The aim here is to find the pressure at which the lattice parameter a of CaMg2Bi2 (P-3m1) comes to 4.672 Å, within 0.006 Å. Each step is a PBEsol calculation run in ABINIT. Calculations are available only at 0, 1, 2 and 4 GPa, so the answer has to be one of these settings.

Starting at 0 GPa, we find 4.734 Å. At present the result is too high. We know that pressure usually shortens the lattice parameters, and this points towards 1 GPa. That setting gives 4.699 Å. A straight line through the last two runs reaches the target at about 1.8 GPa. The nearest available setting is 2 GPa, which gives 4.668 Å. This is within the tolerance, so the search ends here.